Finding the thickness of a hydrogen-capped film with (001) faces that gives Si (diamond) the wanted minimum direct gap

Let's find which thickness of a hydrogen-capped film with (001) faces brings the minimum direct gap of Si (diamond) to 1.38 eV, within 0.05 eV. The calculations use r2SCAN in VASP. One thing to keep in mind: the structures were relaxed beforehand with a different method, PBEsol. We can only run the calculation at a fixed set of settings, namely 5.4, 8.2, 10.9 and 13.6 Å.

We start at 5.4 Å and get 2.28 eV. So the opening run was at the edge of the range, and it gave too high a value. There is no room to go further out, which means every remaining candidate is on one side. We take 8.2 Å next and get 1.72 eV. That step went the right way, but not far enough, so we go further, to 10.9 Å. It gives 1.40 eV. This is close enough to the target of 1.38 eV, and we can stop.